In this exercise we look among 10 crystals that contain oxygen for one with a volume per atom of 13.79 Å³, within 0.30 Å³. The volume per atom is calculated for one candidate at a time with RPBE in the unnamed plane-wave code. To guide the choice, the table below lists the mean atomic mass of each candidate, which is already known.

```
candidate	mean atomic mass (u)
CoO (rock salt)	37
HfO2 (P4_2/nmc)	70
PbO2 (fluorite)	80
ZnO (wurtzite)	41
CaO (rock salt)	28
MgO (rock salt)	20
BaO (rock salt)	77
MnO (rock salt)	35
La2O3 (P-3m1)	65
BaTiO3 (cubic perovskite)	47
```

For crystals that contain oxygen, earlier results suggest that a higher mean atomic mass mostly goes with a larger volume per atom. This trend helps us decide which candidate to try next.

The calculation for MnO, our first candidate, yields 11.56 Å³. That falls short of the target, so we move to BaTiO3, which has a higher mean atomic mass of 47 u. The calculation gives 13.34 Å³. Too low. A crystal with a higher mean atomic mass should bring us closer, so we try HfO2 with 70 u, which gives 11.73 Å³. The result for HfO2 moved away from the target, against the rule of thumb, so the mean atomic mass is not all that counts. We continue the search. Since we are below the target, the next candidate should have a higher mean atomic mass. We choose PbO2, whose mean atomic mass is 80 u, and get 13.59 Å³. That makes this crystal the one sought, and no further candidates need to be checked.